**Finding the pressure that gives NbSi4Ge2C3 (P3m1) the wanted density**

For NbSi4Ge2C3 (P3m1), we search for the pressure that gives a density of 5.011 g/cm³ within 0.030 g/cm³, calculating each setting with GFN1-xTB in tblite. Keep in mind that calculations are available only at 0, 3, 6, 9 and 12 GPa, so the answer has to be one of these settings.

At 0 GPa, the first calculation yields 4.419 g/cm³. So far the result is too low. Recall that pressure raises the density. Following that, we try 6 GPa next and obtain 4.786 g/cm³.

Fitting a straight line to the last two results suggests 9.7 GPa. Rounding to the nearest available setting, we run 9 GPa and get 4.891 g/cm³. A straight line through the last two runs reaches the target at about 12.4 GPa. The nearest available setting is 12 GPa, which gives 4.991 g/cm³. This is within the tolerance, so the search stops here.